The task is set for Zn2Hg2TeSe3 (Pm). At which strain along [100] under uniaxial stress does its uniaxial stress come to 0.724 GPa, within 0.200 GPa? Calculations with LDA in SIESTA are used to answer this. The runs are limited to -2.4, -1.2, +1.2 and +2.4 %.

The first run is made at +2.4 %. It gives 1.761 GPa. -1.2 % is chosen next. The reason is that the current value is too high and more stretching needs more tensile stress. The run at -1.2 % gives -0.821 GPa. From a linear estimate, the target is expected near +1.0 %. So +1.2 % is used, as the closest setting. The result is 0.863 GPa. With this, the tolerance is met after three runs. No further runs are made.